It was to be determined at which biaxial strain in the (0001) plane the density of BaSrO2 (R-3m) comes to 5.679 g/cm³ within 0.020 g/cm³. Calculations were performed with MACE at the MACE-MPA-0 level. Calculations can be performed only at the following settings: -4.5, -3, -1.5 and 0 %.

The first run, at -1.5 %, gave 5.550 g/cm³. So far the result is too low. It is known that stretching a crystal usually lowers its density. Accordingly, -3 % is chosen as the next setting, and 5.666 g/cm³ is obtained. The target of 5.679 g/cm³ is thus met within the tolerance, and the search is ended after two runs.